# Screening films with (110) faces that contain nitrogen by ionisation energy

Among 8 films with (110) faces that contain nitrogen, I look for one with an ionisation energy of 6.794 eV, allowing 0.100 eV either way. Each candidate is calculated separately with PBEsol in Quantum ESPRESSO. From earlier calculations I already know the mean nearest-neighbour distance of each candidate:

```
candidate,crystal structure,film,mean nearest-neighbour distance (Å)
GaN(110),–,"11 Å, Ga at the surface",1.9131
YScN2(110),P4/mmm,4.7 Å,2.1743
ZrNF(110),half-Heusler,3.6 Å,2.0440
ScInN2(110),P4/mmm,4.6 Å,2.1794
NbN(110),I4_1md,7.1 Å,2.1246
Y2Sc3N5(110),I4/mmm,4.7 Å,2.1615
Mg3BN3(110),P4/mmm,6.5 Å,1.7491
BN(110),zinc blende,19.1 Å,1.5412
```

Among films with (110) faces that contain nitrogen, a larger mean nearest-neighbour distance mostly goes with a lower ionisation energy, as earlier results show. This tells me which candidate to try.

For NbN(110), the first crystal I calculate, the result is 2.841 eV. Too low, so the next candidate should have a smaller mean nearest-neighbour distance. I pick BN(110), with 1.5412 Å, which gives 6.753 eV. This is the crystal I was looking for, so the search ends here.